Calculations with rVV10 in the unnamed code were used to find the pressure that brings the density of PH20C20S12O4F6 (P-1) to 2.161 g/cm³ within 0.020 g/cm³. The computed settings are restricted to 0, 1.5, 3 and 6 GPa.

At 0 GPa, the first calculation yields 1.917 g/cm³. The result is too low. The side of the next step is fixed by the fact that pressure raises the density, and the run at 1.5 GPa gave 2.066 g/cm³. A linear estimate based on the last two runs gives about 2.5 GPa. Of the available settings, 3 GPa is closest. It yields 2.175 g/cm³. The result agrees with the target of 2.161 g/cm³ within the tolerance, so no further runs were made.